## Finding the biaxial strain in the (100) plane that gives InCuPI (I2_12_12_1) its target volume per atom

Task for InCuPI (I2_12_12_1): tune the biaxial strain in the (100) plane until the volume per atom hits 28.351 Å³, within 0.060 Å³. All runs use PET-OMat-S in UPET 0.3.1. We can run the calculations only at -3, -1.5, 0, +1.5 and +3 %.

First run at 0 %: 27.762 Å³.

The current value is too low. Because stretching a crystal usually gives it more volume, the search continues with +3 % and gets 28.346 Å³. This is within the tolerance, so the search stops here.